**Picking a crystal by longitudinal speed of sound among crystals of three elements**

I wanted one of 11 crystals of three elements with a longitudinal speed of sound of 5.5 km/s, within 0.2 km/s. The candidates were calculated one by one with PET-OMat-S in UPET.

The mean atomic mass is already known for every candidate:

\begin{tabular}{lrr}
\hline
candidate & structure & mean atomic mass (u) \\
\hline
Al4PN3 & P-43m & 23 \\
In2TeS & R-3m & 97 \\
BeHg2S3 & Imm2 & 84 \\
Sc5InN6 & R32 & 35 \\
DyPtBi & half-Heusler & 189 \\
ZnHgSe2 & P3m1 & 106 \\
FeRuSi4 & Pmma & 45 \\
Si2SnC & Pmm2 & 47 \\
NiPdS2 & Pmm2 & 57 \\
Ni4IrSi10 & Immm & 47 \\
Ru4Te5Se3 & R3 & 107 \\
\hline
\end{tabular}

For crystals of three elements, earlier results suggest that those with a higher mean atomic mass mostly have a lower longitudinal speed of sound. That helps narrow down which candidate to try.

I started with NiPdS2, which gives 4.8 km/s. The value falls short, so the search moves to a lower mean atomic mass. FeRuSi4, with 45 u, comes out at 7.3 km/s. That's too high, so next is a crystal with a higher mean atomic mass: Si2SnC, at 47 u. It gives 5.4 km/s. This crystal fits 5.5 km/s, which means the search is over after three runs.